## Pressure of CuF (CsCl type) as a function of volume per atom

Search over volume per atom for CuF (CsCl type). Goal: pressure = 6.3 GPa within 0.9 GPa. Runs: r2SCAN, the unnamed code. Runs are available only at 9.652, 9.96, 10.268 and 10.576 Å³.

First run at 9.96 Å³ gives 3.7 GPa.

The result is too low, and a smaller volume means a higher pressure. That points to 9.652 Å³, which was run next and gives 8.2 GPa. Between 9.652 Å³ and 9.96 Å³, which are neighbours among the available settings, the result passes 6.3 GPa, but neither run is within tolerance. Best available: 9.652 Å³, 8.2 GPa. Estimated crossing by linear interpolation: about 9.78 Å³.